### Finding a crystal with a given band gap among crystals that contain sodium

In this example we search 16 crystals that contain sodium for a band gap of 7.9 eV, allowing 0.1 eV, and we calculate the band gap of one candidate at a time with LDA in Quantum ESPRESSO 7.5. The crystal structures used here had been relaxed beforehand with r2SCAN.

We already know the mean atomic mass of all the candidates, and it is given in the following table.

| candidate | structure | mean atomic mass (u) |
|---|---|---|
| NaLiTa2S6 | Cmmm | 58.42 |
| NaNbO3 | C2/c | 32.78 |
| BaNa6Sb | R-3m | 49.63 |
| NaCaHfNbO6 | F-43m | 43.05 |
| NaCaP | P-62m | 31.35 |
| NaBF4 | Cmcm | 18.30 |
| Na4ReSN2 | P4/mmm | 42.28 |
| Na2TaNbO6 | R3 | 41.58 |
| NaSr2SiI | P4mm | 70.64 |
| Na2PtH6 | Fm-3m | 27.46 |
| NaSrHfNbO6 | F-43m | 47.80 |
| Na4Mg2SeS3 | P1 | 31.57 |
| Na3Sb | P6_3/mmc | 47.68 |
| Na3In2CoO6 | C2/m | 37.79 |
| NaGeI3 | R3m | 95.26 |
| NaLiTaNbO6 | R3 | 39.98 |

Among crystals that contain sodium, a higher mean atomic mass has mostly gone together with a smaller band gap in earlier results. We use this trend to decide which candidate to try next.

For the first candidate, NaCaHfNbO6, the band gap comes to 2.5 eV. To raise the result, a candidate with a lower mean atomic mass is selected: NaBF4 (18.30 u), giving 7.9 eV. That falls within the tolerance, so the search ends here with this crystal after two runs.